**Search among crystals that contain indium for a given band gap**

Target: a band gap of 0.901 eV, within 0.070 eV. Candidates: 10 crystals that contain indium. Method: r2SCAN+D4 in VASP 6.6.1, one candidate at a time. Before these calculations, all structures had been relaxed with PBE. Each candidate's mean atomic mass is already known. It is listed below.

| candidate | mean atomic mass (u) |
|---|---|
| AlInBi2 (R-3m) | 139.9 |
| KInSe2 (I-42d) | 78.0 |
| InP (zinc blende) | 72.9 |
| AlInO3 (R3c) | 38.0 |
| GaInCu2O4 (P-3m1) | 47.0 |
| GaIn3O6 (R32) | 51.0 |
| InAg3 (Cu3Au type) | 109.6 |
| GaInCuO4 (R3m) | 44.6 |
| AlInCu2O4 (P-3m1) | 41.6 |
| GaInSb2 (P3m1) | 107.0 |

The search relies on a rule for crystals that contain indium. From earlier results, those with a higher mean atomic mass mostly show a smaller band gap. We start with GaInCu2O4. It gives 0.610 eV. Too low. We pick a candidate with a lower mean atomic mass, AlInO3 (38.0 u). The result is 2.888 eV. A straight line through the last two results points to a mean atomic mass of about 45.9 u. So GaInCuO4, with 44.6 u, is next. This gives 0.000 eV. By a straight line through the last two points, the target lies at a mean atomic mass near 42.5 u. We pick AlInCu2O4, with 41.6 u. It gives 0.893 eV. This is the crystal the search looked for.